Which of 13 crystals that contain chlorine has a band gap of 6.3 eV, within 0.2 eV? Candidates are calculated one after another with PBE+D3 in ABINIT 10.8.3. Relaxation of the crystal structures had been carried out with PBE in advance. The mean atomic mass, already known for each candidate, is listed below.

| candidate | mean atomic mass (u) |
|---|---|
| BaHCl (P4/nmm) | 58 |
| Cs2Sn2Br3Cl3 (P-4m2) | 85 |
| LiCl (rock salt) | 21 |
| LiCl (wurtzite) | 21 |
| CsRbMg2Cl6 (P-6m2) | 48 |
| Rb2InAgCl6 (Fm-3m) | 61 |
| CsRbInAgCl6 (F-43m) | 65 |
| LiCl (CsCl type) | 21 |
| Cs2Sr2Br3Cl3 (P-4m2) | 79 |
| Cs2InAgCl6 (Fm-3m) | 70 |
| LiCl (zinc blende) | 21 |
| Cs2Pb2Br3Cl3 (P-4m2) | 103 |
| Cs2Ba2Br3Cl3 (P-4m2) | 89 |

In choosing among the candidates, use is made of the observation that, for crystals that contain chlorine, a higher mean atomic mass mostly goes with a smaller band gap.

The search starts with Cs2Pb2Br3Cl3, for which 2.0 eV is obtained.

This is too low, so a crystal with a lower mean atomic mass is taken next: BaHCl, with 58 u. It gives 3.5 eV.

Too low. A lower mean atomic mass is chosen next, that of LiCl (rock salt) (21 u), which yields 6.3 eV.

This matches 6.3 eV within the tolerance, so the search is concluded with this crystal.